Our goal is a crystal with an elastic constant C44 of 76 GPa, within 5 GPa, chosen from 8 crystals of space group P4mm. The calculations use PBEsol in VASP, and we run them for one candidate at a time.

Before we begin, it helps to look at the volume per atom of each candidate. The values come from earlier calculations and are shown below.

| candidate | volume per atom (Å³) |
|---|---|
| NaSr2SiI | 42.02 |
| NbAlNiRu | 13.73 |
| CuPtIrRu | 13.51 |
| TiTaAlRu | 15.63 |
| Mg2ZnCdO4 | 10.60 |
| Nb2Cr2CN | 11.09 |
| BaTiS3 | 21.75 |
| Nb2W2CN | 12.52 |

Earlier results for crystals of space group P4mm show that those with a larger volume per atom mostly have a lower elastic constant C44. We can use this to guide our choice among the candidates.

The first candidate is BaTiS3. Its elastic constant C44 comes out as 38 GPa. Since the value is too low, a crystal with a smaller volume per atom is chosen next. This is NbAlNiRu, with 13.73 Å³, and it gives 90 GPa. Joining the last two results with a straight line points to a volume per atom near 15.89 Å³. We choose TiTaAlRu, whose volume per atom of 15.63 Å³ is closest, and get 80 GPa. This matches the target of 76 GPa, so this crystal is the one we were looking for. The search took three runs.